Target: a minimum direct gap of 1.4 eV, give or take 0.1 eV. Candidates: 10 crystals that contain silicon. Method: r2SCAN in GPAW, one crystal per run. The crystal structures were relaxed beforehand with PBE, a different method from the one used here.

The mean atomic mass of every candidate is already known:

| candidate | mean atomic mass (u) |
|---|---|
| Si2GeO6 (C222) | 25 |
| Si4Ge (Cm) | 37 |
| HfSiO4 (P-4m2) | 45 |
| SiSn (P3m1) | 73 |
| SnSiO4 (Cmmm) | 35 |
| SrSiGe2S5 (Cm) | 47 |
| HfSi2Ge3N8 (Pm) | 40 |
| MgAl2SiO6 (P-6m2) | 20 |
| Si11Pb (Cm) | 43 |
| ZrSiN2O (Cc) | 33 |

Earlier results on crystals that contain silicon link the two properties. Where the mean atomic mass is higher, the minimum direct gap is mostly smaller, and this guides which candidate to try.

First candidate: MgAl2SiO6. Its minimum direct gap comes out at 2.0 eV.

The result is above the target, so we move to a higher mean atomic mass. ZrSiN2O has 33 u and gives 3.8 eV.

The rule of thumb fails for ZrSiN2O: its result moves away from the target. The mean atomic mass is not the whole story, and we keep going. Since that is too high, we pick a crystal with a higher mean atomic mass, namely SrSiGe2S5 at 47 u. It gives 1.4 eV.

That fits, so the search stops with this crystal after three runs.